The question was which pressure brings the density of states near the Fermi level of CdCuS2 (P-4m2) to 0.780 states/eV per atom, give or take 0.007 states/eV per atom. I answered it with r2SCAN+D3(BJ) runs in VASP 6.6.1. I didn't relax the structures with the method used here. They had been relaxed with PBE beforehand. Keep in mind that the settings are limited to 0, 2, 4 and 6 GPa.

The first run, at 0 GPa, gave 0.800 states/eV per atom.

The value from the first run was too high, and that run already used an extreme setting. So the search can only go one way. 4 GPa comes next and gives 0.728 states/eV per atom.

A straight line through the two latest results hits the target near 1.1 GPa. The nearest setting is 2 GPa, and there the result was 0.764 states/eV per atom.

0 GPa and 2 GPa are neighbours among the settings. The target of 0.780 states/eV per atom lies between their results, but neither is within the tolerance. The closest is 2 GPa, with 0.764 states/eV per atom. A straight line between the two reaches the target at about 1.1 GPa.